### Ga4Te2SeS (single layer): biaxial strain in its plane required for a given mean nearest-neighbour distance

For Ga4Te2SeS (single layer), the biaxial strain in its plane giving a mean nearest-neighbour distance of 2.4308 Å, to within 0.0020 Å, was sought through a series of calculations with LDA in VASP 6.6.1. The runs were restricted to the following settings: -2.4, -1.2, 0, +1.2 and +2.4 %.

The search began at 0 %, where the calculation gave 2.4340 Å. The result up to this point was too high. Because stretching a crystal usually moves its atoms apart, the setting was changed to -1.2 %. This gave 2.4254 Å. No setting met the tolerance. The target of 2.4308 Å fell between the results for the neighbouring settings -1.2 % and 0 %, yet both missed it. 0 % came closest, at 2.4340 Å. Linear interpolation between the two placed the target at about -0.4 %.